Using PBE+D3(BJ) in GPAW, we search for the biaxial strain in the (0001) plane at which the mean nearest-neighbour distance of VCrS4 (P-6m2) equals 2.2986 Å within 0.0010 Å. In this exercise, calculations are limited to -1.5, -0.75, 0, +0.75 and +1.5 %.

We start at 0 % and get 2.3101 Å. So far the value is too high. Since stretching a crystal usually moves its atoms apart, the next run uses −0.75 %, which gives 2.3039 Å. The linear estimate from the last two runs is about −1.39 %. Of the available settings, −1.5 % is nearest. It gives 2.2982 Å. The result is within the tolerance, and the search is finished after three runs.